# Selection from crystals of four elements by bulk modulus

A crystal with a bulk modulus of 86.62 GPa, within 6.00 GPa, was sought among 11 crystals of four elements. The bulk modulus was calculated for one candidate after another with PBEsol in SIESTA 5.4.2. The table below gives the volume per atom for each candidate, as obtained in earlier calculations.

```
candidate	structure	volume per atom (Å³)
GaTlCu2S4	I-42m	20.2
AlIn3Bi2P2	R3m	30.2
Mg2AlAgTe4	I-42m	32.2
Ti4CdP4S	I4/mmm	18.5
Bi4PBrO4	C2/m	18.9
TiNb2MoN4	P3m1	10.2
Sr2LaTaO6	R-3	15.1
TiSnPb2O6	Fm-3m	13.0
Ca2TaAlO6	Fm-3m	11.3
MgSnPbS3	P3m1	22.8
AlGa2As2P	Imm2	22.3
```

The candidates were chosen with the help of earlier results for crystals of four elements, in which a larger volume per atom mostly goes together with a lower bulk modulus.

The first candidate taken was Mg2AlAgTe4, and its bulk modulus came out as 42.30 GPa. Too low, so the search moved to a smaller volume per atom, choosing AlIn3Bi2P2 at 30.2 Å³. It gave 48.47 GPa. By a linear estimate through the last two results, the target lies at a volume per atom of about 17.8 Å³. Among the remaining candidates, Ti4CdP4S is closest, at 18.5 Å³, and gave 85.07 GPa. The target of 86.62 GPa is met within the tolerance, so this crystal is the one that was sought.